The biaxial strain in the (001) plane giving a mean nearest-neighbour distance of 2.546 Å ± 0.001 Å for InP (zinc blende) is sought. Runs are made with PET-OMat-S+D3(BJ) in UPET. Runs are possible only at the following settings: -1.5, -0.75, 0, +0.75 and +1.5 %.

Run 1, at 0 %: 2.551 Å.
Because stretching a crystal usually moves its atoms apart, and the value obtained so far is too high, the search was moved to −1.5 %. This run gave 2.540 Å.
A straight line through the last two runs reaches the target at about −0.68 %. The nearest available setting, −0.75 %, gives 2.546 Å.
The value is within the tolerance, and the search was stopped here, after three runs.

A record of all runs, in chronological order, is given below.

| strain (%) | mean nearest-neighbour distance (Å) |
|---|---|
| 0 | 2.551 |
| −1.5 | 2.540 |
| −0.75 | 2.546 |